The question in this part is which of 13 crystals that contain strontium has a band gap of 0.871 eV, within 0.200 eV, where the band gap is calculated for one candidate at a time with HSE06 in the unnamed plane-wave code. From earlier calculations, the formation energy is available for every candidate, as shown in the following table.

| candidate | structure | formation energy (eV/atom) |
|---|---|---|
| Ba2SrCaLi4Bi4 | C2/m | −0.97 |
| SrWS4 | I4_1/a | −1.03 |
| SrRhGe3 | I4mm | −0.64 |
| SrCuGe3 | I4mm | −0.31 |
| Sr2ZrPdO6 | Fm-3m | −2.43 |
| BaSrPb2O6 | Imm2 | −1.68 |
| Sr2ZnAsP | Cmc2_1 | −1.07 |
| SrS3 | Aea2 | −1.13 |
| SrMnTeO6 | P312 | −1.83 |
| BaSr3CaO5 | Cm | −2.72 |
| SrAuGe3 | I4mm | −0.39 |
| Sr2ZnPt | R3m | −0.63 |
| BaSrAgSbO6 | I-4 | −1.67 |

For crystals that contain strontium, earlier results indicate that a higher formation energy usually goes together with a smaller band gap. This helped in deciding which candidate to try.

The search begins with SrAuGe3, for which the calculation gives 0.000 eV. The result is too low, which points to a lower formation energy. The next candidate is therefore Ba2SrCaLi4Bi4, with a formation energy of −0.97 eV/atom, and it gives 0.786 eV. This is close enough to the target of 0.871 eV, so this crystal is the one that was sought, found after two runs.